One candidate at a time, PBEsol calculations in Quantum ESPRESSO 7.5 give the minimum direct gap of 14 crystals that contain lead until one reaches 0.82 eV, within 0.08 eV. Earlier calculations give the volume per atom of each candidate:

```
candidate            volume per atom (Å³)
Ag2PbP2O7 (P-1)                     13.72
CdPb4Te5 (C2/m)                     31.98
Ge2PbTe2Se (P3m1)                   26.89
Pb5SeS4 (R-3m)                      26.15
SrHfSnPbO6 (P4/mmm)                 13.68
MgPbSeS (P-6m2)                     22.97
CdPb2Se3 (P-3m1)                    26.14
HfPbSO2 (P4/mmm)                    17.16
HfTi2Pb3O9 (P4/mmm)                 12.67
CdPbSe2 (P-4m2)                     33.05
PbBiClO2 (Cmcm)                     19.20
SrZr2PbO6 (Fm-3m)                   14.15
Pb2TeS (C2/m)                       29.35
BaSn2PbO6 (Pmm2)                    13.92
```

The choice rests on earlier results for crystals that contain lead. There, the minimum direct gap is mostly smaller where the volume per atom is larger.

A first run on Pb2TeS returns a minimum direct gap of 0.46 eV. To bring the value up, the next candidate has a smaller volume per atom: Pb5SeS4 (26.15 Å³). It returns 0.18 eV. Volume per atom pointed one way, but the result for Pb5SeS4 went the other. The rule of thumb has limits. To bring the value up, the next candidate has a smaller volume per atom: PbBiClO2 (19.20 Å³). It returns 1.95 eV. The last two points suggest, on a straight line, a volume per atom of about 23.64 Å³. With 22.97 Å³, MgPbSeS is the closest remaining choice, giving 0.88 eV. Done in four runs: this crystal is the one that was looked for.